**Crystals of three elements screened by volume per atom**

Our candidates are 10 crystals of three elements. The goal is a volume per atom of 17.667 Å³, within 0.600 Å³. Each calculation uses r2SCAN in VASP and covers one crystal. The table below gives the known mean atomic mass of each candidate.

| candidate | structure | mean atomic mass (u) |
|---|---|---|
| MgZnO2 | R-3m | 30.42 |
| Ge2SnPb | P-4m2 | 117.79 |
| Ga2In3P5 | I-4m2 | 63.88 |
| CdHgS2 | R3m | 94.28 |
| W2MoO9 | P-3m1 | 50.64 |
| Nb2MoSi6 | C222 | 50.03 |
| CuAuSn2 | P3m1 | 124.48 |
| NbRhPb | half-Heusler | 134.34 |
| Mo4SiGe7 | Pm | 76.69 |
| HfNbN2 | P4/mmm | 74.85 |

Among crystals of three elements, a higher mean atomic mass mostly goes with a larger volume per atom, according to earlier results. That helps us pick the next candidate.

1. First candidate: MgZnO2. Its volume per atom is 9.504 Å³.
2. That is too low. So next we pick a crystal with a higher mean atomic mass: Mo4SiGe7, at 76.69 u. It gives 15.538 Å³.
3. Draw a straight line through the last two results. It reaches the target near a mean atomic mass of 93.02 u. The closest remaining candidate is CdHgS2 (94.28 u), and it gives 25.805 Å³.

After three runs, the search stops here without a match. The results so far, read together with the rule that guided the search, put the wanted mean atomic mass between 76.69 u and 94.28 u. None of the untried candidates falls in that range. The closest result was for Mo4SiGe7, at 15.538 Å³.